The exercise asked at which biaxial strain in the (11-20) plane the in-plane stress of Zr2SN2 (P-3m1) reached −6.54 GPa, within 0.60 GPa. Calculations with PBEsol in VASP were used to answer it. Calculations were limited to the settings -2.4, -1.2, +1.2 and +2.4 %.

At +1.2 %, the first calculation gave 3.16 GPa.

At this stage the value was too high. It is known that more stretching needs more tensile stress. The search therefore continued with −2.4 %, and the result was −6.69 GPa.

With the result inside the tolerance around the target of −6.54 GPa, the search finished after two runs.

Interpolating between the runs, exactly −6.54 GPa would have been reached at about −2.35 %.